To find the thickness of a film with (110) faces that brings the band gap of MgSe (zinc blende) to 4.059 eV, within a tolerance of 0.020 eV, a sequence of HSE06@PBE calculations was run with GPAW 26.7.0. The geometries entering these calculations stem from an earlier relaxation with r2SCAN. Calculations are available only at 4.2, 8.4, 12.6 and 16.8 Å, so the answer has to be drawn from these settings.

The first run, at 16.8 Å, gives 3.659 eV. A value that is too low at the very end of the range leaves only the settings on one side to be tried, and the search accordingly moved to 12.6 Å, where the result was 3.688 eV. Moving in the right direction without yet reaching the target, the search proceeds to 8.4 Å, where the result is 3.744 eV. The last step went in the right direction but not far enough, so the next run is made further on, at 4.2 Å, giving 4.048 eV. The result is therefore close enough to the target, and the search concluded after four runs.

All of the runs mentioned in this section appear in the table below, listed in the order they were performed.

```
thickness (Å)	band gap (eV)
16.8	3.659
12.6	3.688
8.4	3.744
4.2	4.048
```